## Adjusting the strain along [110] under uniaxial stress to obtain a given volume per atom in Sr2TiNbO6 (P4/mmm)

This section describes how I searched for the strain along [110] under uniaxial stress at which the volume per atom of Sr2TiNbO6 (P4/mmm) equals 12.477 Å³ within 0.007 Å³, with calculations at the PBEsol level in VASP. Only 0, +0.8, +1.6 and +2.4 % can be used as settings.

Starting at +1.6 %, I obtain 12.521 Å³. The value so far is too high. Since stretching a crystal usually gives it more volume, I moved to 0 %, which gave 12.434 Å³. Drawing a straight line through the two most recent results puts the target at roughly +0.79 %. The nearest setting I can use is +0.8 %. It gives 12.477 Å³. This is within the tolerance of the target, so I stopped the search here.